For BaMg2Bi2 (P-3m1), the volume per atom depends on the share of Bi replaced by As. This search finds the share of Bi replaced by As that gives a volume per atom of 32.191 Å³, within 0.300 Å³. The calculations are done with LDA in GPAW. Calculations are restricted to the settings 0, 25, 50, 75 and 100 %.

At 50 %, the first run gives 28.865 Å³. Since the value is too low, the setting has to change. Which way to change it is unknown after one run. The run at 25 % gives 30.626 Å³.

The last two results define a straight line. This line meets the target at about 3 %. The next run uses the nearest setting, 0 %, and gives 32.336 Å³. This meets the tolerance. The workflow ends the search.